### A target net spin moment per atom among crystals that contain gadolinium

The search covers 11 crystals that contain gadolinium and seeks a net spin moment per atom of 1.42 μB, within 0.07 μB. The net spin moment per atom of each candidate is calculated separately with PBE in VASP 6.6.1. Earlier calculations provide the volume per atom for all candidates. These values are collected below.

| candidate | volume per atom (Å³) |
|---|---|
| GdYP2 (R-3m) | 23.152 |
| GdMn2Sb2 (P-3m1) | 24.945 |
| KGdTeSe (R3m) | 33.379 |
| Gd2AlCo2As (P4mm) | 18.889 |
| GdCo2Ge2 (I4/mmm) | 16.108 |
| Gd3SbC (Pm-3m) | 23.965 |
| NaGdGa6 (P4/mmm) | 19.815 |
| Li2GdIn (Heusler) | 20.701 |
| GdTlHg (P6_3/mmc) | 26.516 |
| GdZnHgPt (F-43m) | 20.534 |
| GdGaO3 (C2/m) | 13.354 |

For crystals that contain gadolinium, earlier results indicate that the volume per atom and the net spin moment per atom mostly rise together: a larger volume per atom tends to accompany a larger net spin moment per atom. The choice of candidates follows this. The first candidate is KGdTeSe, with a net spin moment per atom of 1.75 μB. Because the result is too high, GdTlHg is calculated next. Its volume per atom of 26.516 Å³ is smaller, and it yields 2.47 μB. With GdTlHg, the result moved away from the target. The volume per atom is therefore not all that counts, and further candidates are needed. To bring the value down, the next candidate is GdZnHgPt, with a smaller volume per atom of 20.534 Å³. Its result is 1.78 μB. A linear estimate from the last two results puts the target near a volume per atom of 17.413 Å³. The nearest remaining candidate is GdCo2Ge2 (16.108 Å³), which yields 1.42 μB. The crystal therefore meets the requirement, and no further candidate is examined.